Calculations with UPET 0.3.1, using PET-OMAD-S, are employed to determine the biaxial strain in the (0001) plane at which the density of YScInN3 (P-3m1) equals 6.18 g/cm³ to within 0.01 g/cm³. Calculations are, however, available only at 0, +1, +2 and +3 %, so the answer must be drawn from these settings alone.

The calculation at 0 % returns 6.36 g/cm³.

+1 % is the setting taken next. The reasoning is straightforward: the value is at present too high, and stretching a crystal usually lowers its density. At +1 % the calculation gives 6.27 g/cm³.

A straight line through the last two runs reaches the target at about +2.0 %. The nearest available setting is +2 %, which gives 6.18 g/cm³.

The result lies within the tolerance, so no further runs are needed.